## NbC (rock salt): the pressure for a given maximum zone-centre phonon frequency without LO shift

The question is which pressure brings the maximum zone-centre phonon frequency without LO shift of NbC (rock salt) to 95.45 cm⁻¹ within 3.00 cm⁻¹. It is answered by runs with CHGNet 0.3.0 in the chgnet package. The available settings are limited to 0, 1.5, 3 and 4.5 GPa.

The search begins at 1.5 GPa, which gives 130.12 cm⁻¹.
The value is above the target. With one point the direction is unknown. A second run at 0 GPa gives 96.15 cm⁻¹.
This matches the target of 95.45 cm⁻¹ within the tolerance. The search stops here.